**Which of the crystals of space group R3m reaches the wanted transverse speed of sound?**

Among 14 crystals of space group R3m, we look for a transverse speed of sound of 2.762 km/s, within 0.070 km/s. One candidate at a time, MACE-MPA-0 calculations in MACE give the transverse speed of sound. The known mean atomic mass of every candidate appears in the following table.

```
candidate    mean atomic mass (u)
Ga2AsP                       61.3
TaWSiC                      101.2
CoNi2Pd                      70.7
Al2Ga3As3N2                  51.6
CdGeN2                       53.3
NbSi6C7                      24.7
TiNbSiC                      45.2
HfNbSiC                      77.9
Ga5AsP3N                     53.0
ZrNbSiC                      56.1
LaYCO                        64.0
HfTi2Nb2N5                   53.0
Al2Ga3SbP4                   50.9
Cd4HgSe2S3                   90.4
```

Earlier results for crystals of space group R3m show that those with a higher mean atomic mass mostly have a lower transverse speed of sound. We use this to guide the choice.

1. We begin with HfTi2Nb2N5 and obtain a transverse speed of sound of 3.840 km/s.
2. Since the value is too high, we try CoNi2Pd, which has a higher mean atomic mass (70.7 u). It gives 3.090 km/s.
3. Fitting a straight line to the last two results gives about 78.4 u for the mean atomic mass. The closest candidate left is HfNbSiC (77.9 u), which yields 2.761 km/s.

This crystal meets the target of 2.762 km/s, so the search ends after three runs.